Among 16 crystals of two elements, the question is which has a volume per atom of 12.4 Å³, within 0.8 Å³. To answer it, candidates are calculated in turn with r2SCAN+D3(BJ) in the unnamed plane-wave code. The following table gives the known mean atomic mass of every candidate.

\begin{tabular}{lrr}
\hline
candidate & structure & mean atomic mass (u) \\
\hline
In2Se3 & Cmc2\_1 & 93.3 \\
MgF2 & rutile & 20.8 \\
Bi2Se3 & R-3m & 131.0 \\
In2O3 & Cmc2\_1 & 55.5 \\
AlN & P6\_3/mmc & 20.5 \\
IrO2 & P4\_2/mnm & 74.7 \\
CuCl2 & C2/m & 44.8 \\
SiC & C2/m & 20.0 \\
NbO2 & Cm & 41.6 \\
HfRh3 & Cu3Au type & 121.8 \\
CdSe & zinc blende & 95.7 \\
SiTe2 & P2\_1/c & 94.4 \\
CuSn4 & Ccce & 107.7 \\
SnS2 & Fd-3m & 60.9 \\
ZrTe2 & Pa-3 & 115.5 \\
SrO & NiAs type & 51.8 \\
\hline
\end{tabular}

For crystals of two elements, previous results suggest a simple guide: where the mean atomic mass is higher, the volume per atom is mostly larger as well. The candidates are picked with this in mind.

For CuSn4, the first candidate, the calculated volume per atom is 23.4 Å³. Since the result lies above the target, we turn to a crystal with a lower mean atomic mass. This is In2O3, at 55.5 u, and it gives 12.3 Å³. That is within the tolerance of the target, and this crystal is the one we wanted.